Worked example: finding the biaxial strain in its plane at which Bi2TeSe2 (single layer) reaches a chosen mean nearest-neighbour distance

Here is a search problem. For Bi2TeSe2 (single layer), at which biaxial strain in its plane does the mean nearest-neighbour distance come to 2.9630 Å within 0.0010 Å? The runs use RPBE+D3 in GPAW. Only the settings -1.6, -0.8, 0, +0.8 and +1.6 % are open to us, so we work with these.

At +1.6 %, the first calculation gives 2.9806 Å.

So far the result is too high. Here it helps that stretching a crystal usually moves its atoms apart. Following that, we move to +0.8 %, which gives 2.9732 Å.

A straight line through the last two runs reaches the target at about -0.30 %. The nearest available setting is 0 %, and it gives 2.9659 Å.

That step helped but fell short. Going on to -0.8 % gives 2.9588 Å.

The target of 2.9630 Å lies between the results for -0.8 % and 0 %, which are neighbours among the available settings, but neither result is within the tolerance. The closest is 0 %, with 2.9659 Å. A straight line between the two results would reach the target at about -0.33 %.